**Searching among crystals that contain bromine for a given density of states near the Fermi level**

Which of 9 crystals that contain bromine has a density of states near the Fermi level of 0.36 states/eV per atom, within 0.01 states/eV per atom? To find out, the density of states near the Fermi level is calculated with r2SCAN+rVV10 in the unnamed plane-wave code for one candidate at a time. Relaxation of the crystal structures had been carried out with rVV10 before the present calculations.

As a guide, the known mean atomic mass of each candidate is collected in the table that follows.

| candidate | mean atomic mass (u) |
|---|---|
| LuSnPBr (R3m) | 101.14 |
| MnFePBr (Pmm2) | 55.42 |
| TiCrBr2O2 (Pmm2) | 48.61 |
| InSnPBr (R3m) | 86.10 |
| Cd2FeBr5Cl (P3m1) | 79.52 |
| Ru2Br3Cl3 (Amm2) | 68.53 |
| ZrPtAs2Br2 (Pm) | 99.33 |
| ZrPtSb2Br2 (Pm) | 114.94 |
| YSnPBr (R3m) | 79.62 |

Previous results for crystals that contain bromine indicate that a higher mean atomic mass mostly comes with a lower density of states near the Fermi level. Candidates are chosen with this in mind.

For TiCrBr2O2, the first candidate, the calculation gives 0.48 states/eV per atom. With the last value too high, Ru2Br3Cl3 is taken next, as its mean atomic mass (68.53 u) is higher. The calculation yields 0.71 states/eV per atom. Contrary to the rule of thumb, Ru2Br3Cl3 lies further from the target than the previous candidate. The mean atomic mass alone does not decide the outcome, and the search goes on. Since the value exceeds the target, the search moves to LuSnPBr, whose mean atomic mass of 101.14 u is higher. Its result is 0.52 states/eV per atom. This is too high, so a crystal with a higher mean atomic mass comes next: ZrPtSb2Br2, with 114.94 u. It gives 0.35 states/eV per atom. Here the target of 0.36 states/eV per atom is met, and the crystal in question has been found after four runs.